### Which of the crystals of space group P4/mmm reaches the wanted elastic constant C11

The aim is to find, among 11 crystals of space group P4/mmm, a crystal whose elastic constant C11 is 309.44 GPa to within 10.00 GPa. The elastic constant C11 was computed with PET-MAD-S 1.6+D3(BJ) in UPET, one candidate at a time.

From earlier calculations, the volume per atom of each candidate is known. We list these values here.

| candidate | volume per atom (Å³) |
|---|---|
| Na4SrSe2F2 | 25.99 |
| Na4SrTe2F2 | 29.72 |
| ScAl2F9 | 13.33 |
| Cs2CdCl2F2 | 27.50 |
| Rb2CdCl2F2 | 26.75 |
| K4SrSe2F2 | 34.62 |
| Rb4SrSe2F2 | 42.70 |
| SrCa2SbN | 24.09 |
| Ba2ZrSnO6 | 14.37 |
| YAlN2 | 11.92 |
| CsKF2 | 23.20 |

The choice is guided by earlier results for crystals of space group P4/mmm: those with a larger volume per atom mostly have a lower elastic constant C11.

A first calculation for YAlN2 gives 378.70 GPa.

Too high a value calls for a larger volume per atom. The next candidate is Ba2ZrSnO6, at 14.37 Å³, and it gives 310.96 GPa.

This crystal satisfies the target of 309.44 GPa, which ends the search.